Setting the volume per atom of InCuSe2 (I-42d) by varying the strain along [110] under uniaxial stress

The aim here is to find the strain along [110] under uniaxial stress at which the volume per atom of InCuSe2 (I-42d) comes to 24.094 Å³, within 0.010 Å³. Each step is a PBEsol calculation run in the unnamed plane-wave code. Since calculations could be done at -1.6, -0.8, 0, +0.8 and +1.6 % only, the question must be answered among these values.

Starting at -1.6 %, we find 23.936 Å³. Because stretching a crystal usually gives it more volume and the current value is too low, the search moves to -0.8 %. The result there is 24.005 Å³. A linear estimate based on the last two results gives about +0.23 %. The closest setting available is 0 %, and there the result is 24.069 Å³. Still short of the target, we push on to +0.8 %, where the result is 24.132 Å³. No available setting meets the tolerance. The neighbouring settings 0 % and +0.8 % bracket 24.094 Å³, yet both miss it. 0 % comes closest, with 24.069 Å³, and linear interpolation puts the target at roughly +0.32 %.